The question is which of 14 crystals that contain nitrogen has a bulk modulus of 251.8 GPa, to within 9.0 GPa. The bulk modulus is calculated for one candidate at a time with PBE in the unnamed plane-wave code. For each candidate, the volume per atom from previous calculations is listed below.

```
candidate   structure  volume per atom (Å³)
MgZn2Si3N6       P31m                 10.84
HfTiN2         P4/nmm                 10.83
TiTaN2       I4_1/amd                 10.21
ZrTaN2          P-3m1                 11.70
SrCaNCl           R3m                 21.34
Sc3InN4          Cmmm                 11.88
Hf3Si3N8          P-6                 13.73
Sc5In2N7         C2/m                 11.92
YSc2AlN4          R3m                 11.53
Ti2Nb3N5         R-3m                 10.32
AlGa2AsN2        P3m1                 14.87
In4As2PN           Cm                 24.88
B3P2N          Cmc2_1                  9.62
Nb3Cr2N5         C2/m                 10.10
```

As a guide: in earlier results for crystals that contain nitrogen, a larger volume per atom usually came with a lower bulk modulus.

A first run on TiTaN2 returns a bulk modulus of 305.2 GPa.

Above target, hence a candidate with a larger volume per atom: Hf3Si3N8, with 13.73 Å³, giving 159.4 GPa.

On a straight line through the last two results, the target would lie at a volume per atom of roughly 11.50 Å³. Among the remaining candidates YSc2AlN4 comes closest, with 11.53 Å³. It gives 192.1 GPa.

Since that is too low, Ti2Nb3N5 is run next for its smaller volume per atom (10.32 Å³). It gives 294.9 GPa.

Linear estimate from the last two results: a volume per atom of about 10.83 Å³. The closest remaining candidate is HfTiN2, at 10.83 Å³, which gives 252.1 GPa.

This crystal meets the target of 251.8 GPa, so no further candidates need checking.